### Finding the strain along [1-100] under uniaxial stress at which SiSnC2 (P3m1) reaches a given volume per atom

At what strain along [1-100] under uniaxial stress does the volume per atom of SiSnC2 (P3m1) reach 13.28 Å³, to within 0.02 Å³? We answer this with calculations using PET-MAD-S 1.6 in UPET. We are restricted to the settings -3, -1.5, 0, +1.5 and +3 %, and no other runs can be performed.

Our first run is made at 0 %, and it gives 13.17 Å³.

At this stage the value is too low. It is known that stretching a crystal usually gives it more volume, and so the setting +3 % should bring the value closer to the target. The run gives 13.41 Å³.

The straight line through the two latest runs meets the target at about +1.4 %. Taking the nearest available setting, +1.5 %, we find 13.29 Å³.

The result lies within the tolerance, and the search for 13.28 Å³ is complete after three runs.

The following table brings the runs together in the order in which they were made, so the steps of the exercise can be followed at a glance.

\begin{tabular}{lr}
\hline
strain (\%) & volume per atom (Å³) \\
\hline
0 & 13.17 \\
3 & 13.41 \\
1.5 & 13.29 \\
\hline
\end{tabular}